### Finding the biaxial strain in the (001) plane that gives ZrTiN2 (P4/mmm) a chosen in-plane stress

At what biaxial strain in the (001) plane does the in-plane stress of ZrTiN2 (P4/mmm) reach -15.630 GPa, within 1.000 GPa? We answer this with calculations using PBE in VASP 6.6.1. Only the following settings are available for runs: -2.4, -1.2, +1.2 and +2.4 %.

The run at +2.4 % comes first and gives 11.918 GPa.
Our current result is too high. We know that more stretching needs more tensile stress, and this tells us to move to +1.2 %. There the value is 6.242 GPa.
The linear estimate from the last two runs is about -3.4 %. The nearest setting we can use is -2.4 %, and it yields -16.035 GPa.
This result is close enough to the target of -15.630 GPa, and we stop here after three runs.